The volume per atom of LaH2 (fluorite) should come to 13.36 Å³, within 0.09 Å³. The question is which pressure achieves this. Runs with r2SCAN in the unnamed code are used to find out. Settings are fixed in advance. They are 0, 2.5, 5 and 10 GPa, and runs are possible at these only.

The search starts at 0 GPa. The result is 15.16 Å³. So far the result is too high. Since pressure lowers the volume per atom, the search moves to 2.5 GPa. That run gives 14.61 Å³. The last two runs define a straight line. It meets the target near 8.2 GPa. The run is made at 10 GPa, the nearest setting, and gives 13.38 Å³. This lies within the tolerance. The search took three runs.